### Crystals that contain magnesium screened for a given effective hole mass

Among 12 crystals that contain magnesium, we looked for a crystal with an effective hole mass of 0.59 mₑ, within 0.07 mₑ. Each candidate was calculated separately with LDA in SIESTA. Before the search began, we collected the band gap of each candidate from earlier calculations, as shown in the table.

```
candidate  structure  band gap (eV)
MgHgS2           R3m          0.812
MgS             Cmcm          2.341
MgSi2O4         Imma          1.236
Mg3CdO4           Cm          1.381
MgZn3O4           Cc          1.525
MgSiN2         I-42d          3.388
MgGeO3          C2/c          2.516
MgZnS2          P3m1          2.573
MgSiAs2       Pna2_1          1.524
MgCd2Te3       I-4m2          1.250
Mg2CdC3N6       C2/m          2.732
Li2MgO2        P-3m1          5.280
```

Previous results for crystals that contain magnesium pointed to a larger effective hole mass in those with a larger band gap, and this served as the guide for the search.

MgHgS2 was taken first, and its effective hole mass came out at 0.26 mₑ.

Because the last result was too low, Mg3CdO4, with a larger band gap of 1.381 eV, was calculated next and gave 2.24 mₑ.

From the last two results, a linear estimate pointed to a band gap of about 0.907 eV. Among the remaining candidates, MgSi2O4 was closest, with 1.236 eV, and its result was 0.64 mₑ.

That result matched 0.59 mₑ within the tolerance, so the search stopped after three runs.